Which of 9 crystals that contain tungsten has a maximum zone-centre phonon frequency without LO shift of 237 cm⁻¹, within 10 cm⁻¹? To answer this, the maximum zone-centre phonon frequency without LO shift was calculated for one candidate at a time with RPBE in SIESTA 5.4.2. The mean atomic mass is already known for every candidate and is listed below.

| candidate | mean atomic mass (u) |
|---|---|
| WSi2 (P4/mmm) | 80.00 |
| IrW (P4/mmm) | 188.03 |
| RuW (P4/mmm) | 142.45 |
| WMo (CsCl type) | 139.90 |
| TiWC (P3m1) | 81.24 |
| Pt3W (I4/mmm) | 192.27 |
| RhW (P4/mmm) | 143.38 |
| ZrW2Mo (P2/m) | 138.71 |
| TaWMo2 (P2/m) | 139.17 |

For crystals that contain tungsten, earlier results indicate that the maximum zone-centre phonon frequency without LO shift is mostly lower where the mean atomic mass is higher. This relation was used to choose candidates.

First in line is RuW, yielding 203 cm⁻¹.

Below target. Next is ZrW2Mo, chosen for its lower mean atomic mass (138.71 u), with the result 253 cm⁻¹.

As the value is above the target, WMo is chosen next for its higher mean atomic mass of 139.90 u, and it gives 178 cm⁻¹.

Since the value is below the target, the next choice is TaWMo2, whose mean atomic mass is lower at 139.17 u. The result is 231 cm⁻¹.

Because this result lies within the tolerance, this crystal is the one sought, identified after four runs.